Out of 8 sheets that contain molybdenum, I want one whose effective hole mass comes to 0.845 mₑ within 0.030 mₑ. The calculations use rev-vdW-DF2 in VASP, and I do them for one candidate at a time. I collected the minimum direct gap of the candidates from earlier calculations in the following table.

```
candidate          form  minimum direct gap (eV)
Mo4Se7S    single layer                     1.51
PtMoSnSe6  single layer                     0.48
WMoO6      single layer                     2.14
MoO3           2 layers                     2.56
MoS2           4 layers                     1.69
WMoSe4     single layer                     1.51
WMoS4          2 layers                     1.65
MoSe2      single layer                     1.51
```

Earlier results for sheets that contain molybdenum show that those with a larger minimum direct gap mostly have a larger effective hole mass. I used this to guide the choice. I began with Mo4Se7S. Its effective hole mass comes out as 0.658 mₑ. Below the target, so next comes MoS2, whose minimum direct gap is larger at 1.69 eV. It gives 0.826 mₑ. The result meets the target value 0.845 mₑ, so this is the crystal I was looking for.